## Mean nearest-neighbour distance of HfTi2VSi4 (Pmm2) as a function of pressure

Task: find the pressure at which HfTi2VSi4 (Pmm2) has a mean nearest-neighbour distance of 2.543 Å, within 0.001 Å. The runs use r2SCAN in VASP 6.6.1. The available settings are 0, 2, 4 and 8 GPa, and no others.

The first run is at 0 GPa. It gives 2.558 Å.
The result is too high. Recall that pressure usually brings the atoms closer together. We therefore try 4 GPa and get 2.544 Å.
The result is close enough to 2.543 Å. The search ends after two runs.